Goal: among 10 crystals with the wurtzite structure, find one with a band gap of 2.12 eV (tolerance 0.10 eV). Each candidate is calculated separately in VASP 6.6.1 at the rSCAN level. Structures used here were first relaxed at the PBEsol level.

Listed below is the mean atomic mass of every candidate, known in advance.

| candidate | mean atomic mass (u) |
|---|---|
| CdSe | 95.69 |
| HgSe | 139.78 |
| ZnTe | 96.49 |
| AgCl | 71.66 |
| SiC | 20.05 |
| AlN | 20.49 |
| AlSb | 74.37 |
| AlAs | 50.95 |
| CdS | 72.23 |
| TaN | 97.48 |

Guide for the choice: in earlier results for crystals with the wurtzite structure, a higher mean atomic mass mostly comes with a smaller band gap.

Starting with HgSe, the band gap comes out at 0.00 eV. The result lies below the target. The next candidate therefore has a lower mean atomic mass: CdS, at 72.23 u, which gives 1.65 eV. Linear estimate: target at a mean atomic mass near 52.99 u. Of the remaining candidates, AlAs at 50.95 u comes closest. Result: 2.10 eV. It meets the target of 2.12 eV. This is the crystal sought.